### Finding the pressure that gives BAs (zinc blende) a target density

The task is to find the pressure at which BAs (zinc blende) has a density of 5.700 g/cm³, within 0.020 g/cm³. Calculations with GFN1-xTB in tblite provide the answer. For this task, you pick your runs from 0, 2.5, 5, 7.5 and 10 GPa and from nothing else.

Run one uses 0 GPa and returns 5.451 g/cm³. The current value is too low. From physics we know that pressure raises the density, so 5 GPa is the sensible next choice. It yields 5.615 g/cm³. A straight line through the last two runs reaches the target at about 7.6 GPa. The nearest available setting is 7.5 GPa, which gives 5.690 g/cm³. This lies within the tolerance, so the search stops.